Crystals that contain caesium: selection of a candidate by band gap

Which of 15 crystals that contain caesium has a band gap of 9.67 eV, to within 0.20 eV? To answer this, candidates are calculated one after another with HSE06 in VASP. Structural relaxation was carried out beforehand with a different method, LDA.

As a basis for the selection, the table lists the previously known mean atomic mass of each candidate.

| candidate | mean atomic mass (u) |
|---|---|
| Cs2Ge2Br3Cl3 (Cm) | 76 |
| Cs2LiSbI6 (P4/mmm) | 116 |
| Cs2NaBiF6 (Fm-3m) | 61 |
| CsBr2F (P4/mmm) | 78 |
| Cs2Tl2Br3F3 (R3m) | 97 |
| Cs2NaFeF6 (Fm-3m) | 46 |
| Cs2Rb2WSeO6 (P3) | 66 |
| Cs2NaScF6 (Fm-3m) | 45 |
| Cs2Sn2Br3Cl3 (Cm) | 85 |
| Cs2In2Br3F3 (R3m) | 79 |
| Cs2YAgF6 (Fm-3m) | 58 |
| Cs2LiSbCl6 (P4/mmm) | 61 |
| Cs4WSeO6 (P3) | 74 |
| Cs2Te (antifluorite) | 131 |
| Cs2Pb2Br3Cl3 (Cm) | 103 |

In earlier results for crystals that contain caesium, the crystals with a higher mean atomic mass mostly have a smaller band gap. The search makes use of this.

For Cs2LiSbI6, the first candidate, the band gap comes out as 0.00 eV. Since the result is too low, the search moves to a lower mean atomic mass. The candidate Cs2NaScF6, whose mean atomic mass is 45 u, gives 9.60 eV. This result matches the target within the tolerance, so the crystal is the one being looked for. The search required two runs.